Which of 15 crystals of space group C2/m has a density of 2.75 g/cm³, within 0.30 g/cm³? The density is calculated with PBE in VASP for one candidate at a time. Below, each candidate is listed with its mean atomic mass, which is already known.

| candidate | mean atomic mass (u) |
|---|---|
| CaSb4 | 105.42 |
| Mn | 54.94 |
| Ta2W | 181.91 |
| La4H | 111.33 |
| Zn3O | 53.03 |
| Mg2Si3 | 26.57 |
| CuH8 | 7.96 |
| O | 16.00 |
| SnAs2H4N2 | 33.40 |
| Si3C4 | 18.90 |
| Sr | 87.62 |
| MgZn4O | 50.30 |
| In3PN2 | 67.24 |
| Nb2C3 | 44.37 |
| Si4S | 28.88 |

For crystals of space group C2/m, previous results indicate that the density is mostly higher where the mean atomic mass is higher. The search uses this to select candidates. The calculation for the first candidate, Ta2W, yields 17.31 g/cm³. The value exceeds the target, so the search moves to a lower mean atomic mass, taking CuH8 (7.96 u). Its result is 1.30 g/cm³. A straight line through the last two results puts the target at a mean atomic mass of about 23.71 u. Among the crystals left, Mg2Si3 comes nearest, with 26.57 u, and it gives 2.28 g/cm³. A linear estimate from the last two results places the target near a mean atomic mass of 35.50 u. The closest remaining candidate is SnAs2H4N2, at 33.40 u, which yields 4.17 g/cm³. Too high a result calls for a lower mean atomic mass. The choice falls on Si4S, whose mean atomic mass is 28.88 u, and it gives 2.81 g/cm³. The result agrees with 2.75 g/cm³ within the tolerance, which identifies this crystal as the one sought.